## A search of crystals that contain germanium for a specified minimum direct gap

Which of 10 crystals that contain germanium has a minimum direct gap of 3.78 eV, within 0.10 eV? We calculated the minimum direct gap with HSE03 in the unnamed plane-wave code, one candidate at a time. All structures used here were relaxed beforehand with r2SCAN. The following table gives the known mean atomic mass of each candidate.

| candidate | structure | mean atomic mass (u) |
|---|---|---|
| Si5GeSn2 | Cmm2 | 56.3 |
| BaGe2PbO6 | P4/mmm | 58.6 |
| GeO2 | P6_422 | 34.9 |
| Cu2HgGeS4 | I-42m | 66.1 |
| Ti2ZnGeO6 | R3 | 33.0 |
| HfGeO3 | cubic perovskite | 59.8 |
| Si7Ge4Sn | Cm | 50.5 |
| HfNiGe | half-Heusler | 103.3 |
| Si3GeSn2N8 | Pm | 36.2 |
| HfTiGe2O6 | I4mm | 46.8 |

The choice of candidates was guided by earlier results for crystals that contain germanium, in which a higher mean atomic mass mostly goes with a smaller minimum direct gap. The calculation for HfGeO3, taken first, gives 2.67 eV. The value lies below the target. The next candidate, HfTiGe2O6, has a lower mean atomic mass of 46.8 u and gives 3.74 eV. As this value matches the target within the tolerance, the search ends with this crystal, after two runs in total.